# Memo: which of the films that contain boron meets the wanted electron affinity

This memo covers a search through 11 films that contain boron for an electron affinity of 3.14 eV, with a tolerance of 0.06 eV. I run r2SCAN calculations in VASP 6.6.1 on one candidate at a time. I collected the mean nearest-neighbour distance of the candidates from earlier calculations in the following table.

| candidate | crystal structure | film | mean nearest-neighbour distance (Å) |
|---|---|---|---|
| InBSb2(11-20) | P3m1 | 4.0 Å | 2.36 |
| BPS4(100) | I-4 | 13.2 Å | 1.94 |
| B3AsP2(11-20) | P3m1 | 9.8 Å | 1.95 |
| LiBC(11-20) | P6_3/mmc | 8.2 Å | 1.74 |
| ScBN2(001) | C2/m | 9.8 Å | 1.69 |
| BAs(110) | zinc blende | 16.9 Å | 2.05 |
| LiBO2(010) | P2_1/c | 10.9 Å | 1.49 |
| B3SbAs2(010) | Imm2 | 15.7 Å | 2.10 |
| AlBPN(11-20) | P3m1 | 6.3 Å | 1.69 |
| Ga2BAs3(11-20) | P3m1 | 7.7 Å | 2.24 |
| SrB6(311) | Pm-3m | 5.0 Å | 1.83 |

For films that contain boron, earlier results link a larger mean nearest-neighbour distance to a larger electron affinity in most cases. That guided which candidate I took.

First run: SrB6(311), giving 3.24 eV.

Since the result is above the target, I picked a crystal with a smaller mean nearest-neighbour distance: LiBC(11-20), at 1.74 Å. It gives 3.17 eV.

I stopped after two runs, since LiBC(11-20) gives 3.17 eV and so meets the target.